Control of the volume per atom of Si5PbC6 (P3m1) by the biaxial strain in the (10-10) plane

Calculations with GFN1-xTB in tblite 0.8.0 locate the biaxial strain in the (10-10) plane at which the volume per atom of Si5PbC6 (P3m1) comes to 12.04 Å³, accepting a deviation of 0.02 Å³. We compute this quantity only at -0.8, 0, +0.8 and +1.6 %.

We start at 0 % and obtain 12.17 Å³. The value so far is too high. Since stretching a crystal usually gives it more volume, the next run uses −0.8 %, which gives 12.03 Å³. With 12.03 Å³ at −0.8 %, the result matches the target of 12.04 Å³, and the search takes two runs.